## Finding the biaxial strain in the (001) plane that gives Ga3InO6 (Cm) a wanted band gap

Question: what biaxial strain in the (001) plane gives Ga3InO6 (Cm) a band gap of 1.55 eV, within 0.04 eV? Runs at several settings with PBE in VASP 6.6.1 answer it. The available settings are 0, +1.5, +3 and +4.5 %. Runs at other values are not possible.

Starting at 0 %, the value comes out as 1.63 eV. Next run: +3 %, which gives 1.22 eV. It was chosen because the first run used a setting at one end of the range and gave too high a value, so all remaining candidates lie on one side. The target lies between the results at 0 % and +3 %, so the next run is at +1.5 %, between them. It gives 1.44 eV. Since 0 % and +1.5 % are adjacent settings and the target 1.55 eV lies between their results, the search cannot go further. Neither result is within the tolerance. The closer is 0 %, giving 1.63 eV. A linear estimate between the two places the target at roughly +0.6 %.